### Looking through crystals that contain gold for a given elastic constant C12

Using PET-OMat-S in UPET 0.3.1, we calculate the elastic constant C12 of 13 crystals that contain gold one at a time until one comes to 119.0 GPa, within 3.0 GPa. Earlier calculations provide the formation energy of every candidate. We collect them in the following table.

| candidate | structure | formation energy (eV/atom) |
|---|---|---|
| Fe2Co2Au3 | I4mm | 0.12 |
| In3Au | Pm-3n | -0.04 |
| KEuAu2As2 | P-3m1 | -0.69 |
| In8Co2AgAu | P422 | 0.01 |
| In2AuPd2 | P3m1 | -0.40 |
| GaCoAgAu | P4mm | 0.00 |
| CuAu3Sn4 | P-3m1 | -0.17 |
| InAuTeSe | R3m | -0.26 |
| CuAuPd2 | P3m1 | -0.05 |
| Sr2AgAuAs2 | P-6m2 | -0.86 |
| Cu2AuSn3 | P-3m1 | -0.09 |
| RbCd6Au4 | P-6m2 | -0.21 |
| NiAuSi4 | P4/mmm | -0.01 |

To choose the next candidate, we rely on a trend seen in earlier results for crystals that contain gold: a higher formation energy mostly comes with a higher elastic constant C12. For the first candidate, Cu2AuSn3, the calculation gives 63.4 GPa. The value is too low. Fe2Co2Au3 has a higher formation energy, namely 0.12 eV/atom, so it comes next, giving 119.3 GPa. This crystal meets the target of 119.0 GPa within the tolerance, which ends the search after two runs.